This entry records a search for the strain along a shortest lattice vector under uniaxial stress that brings the maximum zone-centre phonon frequency without LO shift of P (single layer) to 457.71 cm⁻¹, with a tolerance of 1.00 cm⁻¹. Each run uses PBEsol in GPAW. Calculations are available only at -0.8, 0, +0.8 and +1.6 %.

The first run, at +1.6 %, gives 454.89 cm⁻¹.

With the first result too low at an end of the range, only one side of the settings was left to try. Setting +0.8 % came next and yielded 460.04 cm⁻¹. The target of 457.71 cm⁻¹ falls between the results of two adjacent settings, +0.8 % and +1.6 %, and no available setting lies between these. Neither result is within the tolerance. The best available is +0.8 %, giving 460.04 cm⁻¹, and a straight-line estimate places the target near +1.16 %.